To settle which strain along [11-20] under uniaxial stress yields a volume per atom of 17.510 Å³ for CoCuSn2 (P-6m2), within 0.005 Å³, a series of PET-MAD-S 1.6 calculations was run in UPET. Because runs can only be performed at -3, -2, -1 and 0 %, the question comes down to choosing among these settings.

The first run, at 0 %, gives 17.611 Å³.
It is known that stretching a crystal usually gives it more volume. Since the value found so far is too high, the search shifts accordingly to -1 %, where the result is 17.583 Å³.
On a linear estimate, the target lies at about -3.6 %. The nearest setting that can be used is -3 %, and it gives 17.507 Å³.
With that, the target of 17.510 Å³ is met within the tolerance, and three runs turned out to be enough.

Here is the full set of runs, in the order in which they were performed.

```
strain (%)	volume per atom (Å³)
0	17.611
-1	17.583
-3	17.507
```